Which of 10 crystals that contain scandium has an effective hole mass of 1.27 mₑ, within 0.09 mₑ? To find out, I calculated the effective hole mass for one candidate at a time. I used PBEsol in GPAW 26.7.0.

Earlier calculations give the minimum direct gap for every candidate. We collect them in the following table.

\begin{tabular}{lrr}
\hline
candidate & structure & minimum direct gap (eV) \\
\hline
Sc2SnPbO6 & R-3 & 3.3 \\
YScAl2O6 & P4/mmm & 2.5 \\
CaScBiTe2Se2 & P2/m & 0.8 \\
YScBi2O6 & R3 & 2.6 \\
CsScSe2 & R-3m & 1.9 \\
NaScSe2 & R-3m & 1.9 \\
MgScSe2I & I-4m2 & 1.8 \\
ScBN2 & R3m & 2.5 \\
Sc2BeP2Se & P-6m2 & 1.2 \\
ScSbTe2Se & Cm & 0.3 \\
\hline
\end{tabular}

Among crystals that contain scandium, a larger minimum direct gap mostly goes with a larger effective hole mass. This is known from earlier results. It helps us choose the next candidate. For the first run, I chose Sc2BeP2Se. Its calculated effective hole mass is 0.31 mₑ. This result is too low. So the next candidate should have a larger minimum direct gap. I chose MgScSe2I, with a minimum direct gap of 1.8 eV. It gives 1.21 mₑ. The result lies within the tolerance. This crystal is the answer, found after two runs.